### Finding the biaxial strain in the (100) plane that gives TiSi2O6 (C2) a chosen volume per atom

Our target is a volume per atom of 14.010 Å³ for TiSi2O6 (C2), with a tolerance of 0.020 Å³. The setting we vary is the biaxial strain in the (100) plane, and each run uses PBE in SIESTA. Calculations are available only at the following settings: -1, -0.5, 0, +0.5 and +1 %.

The search begins with a run at +1 %, which gives 14.456 Å³. So far the result is too high, and stretching a crystal usually gives it more volume. The search therefore moves to 0 %, on the side that corrects this, and obtains 14.246 Å³. A linear estimate based on the last two runs points to about -1.12 %. At -1 %, the closest setting available, we obtain 14.020 Å³. This meets the target within the tolerance, and the search is complete after three runs.

The table below lists every run described above, in the order in which it was made.

\begin{tabular}{lr}
\hline
strain (\%) & volume per atom (Å³) \\
\hline
1 & 14.456 \\
0 & 14.246 \\
-1 & 14.020 \\
\hline
\end{tabular}